Which of 9 crystals of space group R-3m has a minimum direct gap of 1.46 eV, within a tolerance of 0.10 eV? To answer this, the minimum direct gap of individual candidates is calculated in turn with HSE06 in the unnamed plane-wave code.

Earlier calculations provide the formation energy for every candidate. These values are collected below.

```
candidate  formation energy (eV/atom)
InAgS2                        -0.4729
CdCN2                          0.0744
GaIn4N5                        0.2485
AlGaAg2O4                     -1.6455
AlGaCu2O4                     -1.8008
GaAgO2                        -1.2827
GaCuS2                        -0.5192
AlGaAu2O4                     -1.5529
CsIBr2                        -1.1224
```

In selecting candidates, use is made of the observation, based on earlier results for crystals of space group R-3m, that a higher formation energy is mostly associated with a smaller minimum direct gap.

The first candidate is AlGaAu2O4, with a minimum direct gap of 2.62 eV. This value is too high, so a crystal with a higher formation energy is considered next: GaCuS2, whose formation energy is -0.5192 eV/atom. It gives 2.50 eV. To lower the result, a candidate with a higher formation energy is selected, namely GaIn4N5 (0.2485 eV/atom). It yields 1.42 eV. The result matches the target of 1.46 eV within the tolerance, so this crystal is identified as the one sought.